I ask at which strain along [001] under uniaxial stress the uniaxial stress of SiGeO4 (P2_1/c) reaches -4.7 GPa, within 0.5 GPa, and answer this with PET-OMAD-S calculations in UPET 0.3.1. I could only run calculations at -1.5, -0.75, +0.75 and +1.5 %, so the answer is restricted to these settings.

I begin at -0.75 %, where I find -2.4 GPa.

At this point my result was too high. It is known that more stretching needs more tensile stress, so the next setting I chose was -1.5 %, and it yielded -5.0 GPa.

The result agrees with -4.7 GPa within the tolerance, which concluded the search. In total I made two runs.

Between the runs, interpolation gives about -1.413 % as the setting for exactly -4.7 GPa.